The aim is to find, among 13 crystals of three elements, one with an effective electron mass of 0.417 mₑ, within 0.050 mₑ. Candidates are calculated one by one with GLLB-SC in GPAW. Before these calculations, each structure was relaxed with r2SCAN.

Known values of the band gap, from earlier calculations:

| candidate | structure | band gap (eV) |
|---|---|---|
| HfSnO4 | P4/nbm | 5.5 |
| ZrSiC2 | R3m | 2.1 |
| ZrAl2Ru | F-43m | 0.5 |
| AlInAs2 | I-42d | 1.6 |
| MgCN2 | R-3m | 6.2 |
| BeCd2Se3 | P3m1 | 1.9 |
| ZnSnN2 | Pna2_1 | 0.9 |
| Hf3TiO8 | I-42m | 5.7 |
| SrGa2Se4 | Cccm | 3.2 |
| ZnBeTe2 | P3m1 | 2.7 |
| CdHgS2 | Cm | 1.1 |
| Hf3Si3N8 | C2 | 3.7 |
| MgZn3Se4 | P3m1 | 2.6 |

Earlier results for crystals of three elements show that those with a larger band gap mostly have a larger effective electron mass. This guides the choice of candidate. For BeCd2Se3, the first candidate, the effective electron mass comes out as 0.144 mₑ. Since the value is too low, MgZn3Se4 is tried next for its larger band gap of 2.6 eV. It gives 0.140 mₑ. MgZn3Se4 goes against the rule of thumb: its result lies further from the target. The band gap alone does not decide. The search goes on. Since the value is too low, SrGa2Se4 is tried next for its larger band gap of 3.2 eV. It gives 0.385 mₑ. The result lies within the tolerance, so this is the crystal being sought.